### Films that contain arsenic: identification of a crystal with a specified electron affinity

Which of 15 films that contain arsenic has an electron affinity of 4.675 eV within 0.030 eV? To answer this, the electron affinity was calculated candidate by candidate using LDA in CP2K. Atomic positions and cell parameters were taken from earlier relaxations with PBE.

The band gap of each candidate, taken from earlier calculations, is listed below.

```
candidate,crystal structure,film,band gap (eV)
AlTlAsP(010),Pm,6.2 Å,0.6
Al2AsP(11-20),P3m1,7.9 Å,1.8
In5Sb3As2(100),I-4m2,6.9 Å,0.2
Al2Ga3As5(100),Imm2,8.1 Å,1.1
Ga2In3As4P(100),Imm2,4.2 Å,1.1
AlGaIn3As3N2(010),Cm,7.8 Å,0.7
Al3Ga3Bi2SbAs3(010),Cm,19.2 Å,0.3
In2AsP(110),–,"8 Å, As at the surface",1.0
Ga6As5P(010),Cm,6.1 Å,0.3
Al4GaAsP4(010),Cm,7.9 Å,1.3
Al4As3P(010),Cm,10.0 Å,0.8
Ga5AsP4(100),Imm2,3.9 Å,1.8
Ga5As4P(11-20),R3m,6.0 Å,0.3
GaInAs2(010),Cm,10.5 Å,0.6
Al3In3Sb2AsP3(10-10),P31m,18.9 Å,0.4
```

Earlier results for films that contain arsenic show that those with a larger band gap mostly have a smaller electron affinity. This trend guided the choice of candidates.

1. Starting with Ga5As4P(11-20), the electron affinity comes out as 4.860 eV.
2. Since the value exceeds the target, AlTlAsP(010) was taken next because of its larger band gap of 0.6 eV. The result is 4.692 eV.

This crystal meets the criterion, and the search stops here.